# Mean nearest-neighbour distance of TiAl3 (I4/mmm) as a function of strain along [110] under uniaxial stress

Calculations in GPAW with LDA are used here. They should find the strain along [110] under uniaxial stress at which TiAl3 (I4/mmm) reaches a mean nearest-neighbour distance of 2.621 Å, within 0.004 Å. Only a limited set of settings is available. It consists of -2.4, -1.6, -0.8 and 0 %.

At 0 %, the first run gives 2.676 Å. Here the result is too high. It is known that stretching a crystal usually moves its atoms apart. Following this, we try -0.8 %. It yields 2.655 Å. The linear estimate from the last two runs is -2.10 %. Nearest to that is -2.4 %, which gives 2.612 Å. Between -2.4 % and -0.8 % the target is crossed. So the next run is at -1.6 %. It gives 2.633 Å. No setting meets the tolerance. The target of 2.621 Å lies between the results for -2.4 % and -1.6 %, which are neighbours. Neither is close enough. The closest is -2.4 %, with 2.612 Å. A straight line between the two results reaches the target at about -2.06 %.